## The formation energy of crystals that contain beryllium and a search for a target value

We look for a formation energy of −2.517 eV/atom, within 0.090 eV/atom, among 10 crystals that contain beryllium. The formation energy is calculated with PBE in Quantum ESPRESSO 7.5, one candidate at a time.

First, the volume per atom of every candidate. Earlier calculations give these values:

| candidate | volume per atom (Å³) |
|---|---|
| Be3HgS4 (P3m1) | 17.04 |
| MgBeS4 (P2_1/c) | 16.59 |
| Mg3Be (P6_3/mmc) | 18.57 |
| SrBeS4 (P2_1/c) | 23.32 |
| SrTiBePb2 (P4/nmm) | 24.73 |
| BeCdSi2P4 (I-4) | 19.16 |
| BePdF6 (R-3) | 10.74 |
| TiBe2GeO6 (R3) | 9.95 |
| ZnBe5O6 (P31m) | 7.77 |
| Zn4BeTe5 (I-4m2) | 28.06 |

Among crystals that contain beryllium, a larger volume per atom mostly goes with a higher formation energy, according to earlier results. That helps us pick the next candidate.

We start with SrTiBePb2. The result is −0.004 eV/atom. The result is too high. We move to a smaller volume per atom and take ZnBe5O6 (7.77 Å³). It gives −2.482 eV/atom. So the search ends here, after two runs. This is the crystal we wanted.